### Using biaxial strain in the (001) plane to adjust the band gap of KLaTi2O6 (P4/mmm)

The question is this. At which biaxial strain in the (001) plane does the band gap of KLaTi2O6 (P4/mmm) reach 1.702 eV, within 0.010 eV? We answer it with calculations using WC in FLEUR MaX-R8.1. A different method, PBEsol, was used to relax the structures first. The choice is restricted. Runs are possible at -2.4, -1.2, 0, +1.2 and +2.4 %, and not at values in between.

At +1.2 %, the starting point, the value comes out as 1.770 eV.

That is too high. One run does not show which way to go, so a second run follows at -1.2 %. It gives 1.920 eV.

Following the straight line through the last two runs leads to about +2.3 %. So the next run is at +2.4 %, which yields 1.708 eV.

We are now within the tolerance, and the search is complete.